## Screening of crystals with the half-Heusler structure for a target heat capacity at 300 K

Among 10 crystals with the half-Heusler structure, one with a heat capacity at 300 K of 24.71 J/(K·mol of atoms), within 0.10 J/(K·mol of atoms), is to be found. Candidates are calculated one at a time with PBEsol in VASP.

The candidates and their volume per atom, taken from earlier calculations:

```
candidate  volume per atom (Å³)
ZrPtSi                    18.65
LiAlGe                    17.61
HfPtSi                    18.33
LiMgN                     10.20
InNiBi                    21.26
RuMoSi                    15.88
TiPtSi                    16.59
VFeSb                     15.61
TiNiSb                    16.88
ScPtSb                    20.96
```

Previous results for crystals with the half-Heusler structure indicate that a larger volume per atom mostly comes with a higher heat capacity at 300 K. Candidates were chosen with this in mind.

1. VFeSb is calculated first. Its heat capacity at 300 K comes out as 22.78 J/(K·mol of atoms).
2. Since the last value falls short of the target, a candidate with a larger volume per atom is chosen. ZrPtSi (18.65 Å³) gives 23.05 J/(K·mol of atoms).
3. The result is too low, so a crystal with a larger volume per atom is taken next: InNiBi, with 21.26 Å³. It gives 25.38 J/(K·mol of atoms).
4. From a straight line through the two latest results, a volume per atom of about 20.51 Å³ is expected to meet the target. ScPtSb, with 20.96 Å³, is nearest among the remaining ones. Result: 23.90 J/(K·mol of atoms).

The search ends without a match. From the results so far and the rule of the search, the wanted crystal should have a volume per atom between 20.96 Å³ and 21.26 Å³, but none of the untried candidates falls in that range. The closest result was that of InNiBi, at 25.38 J/(K·mol of atoms).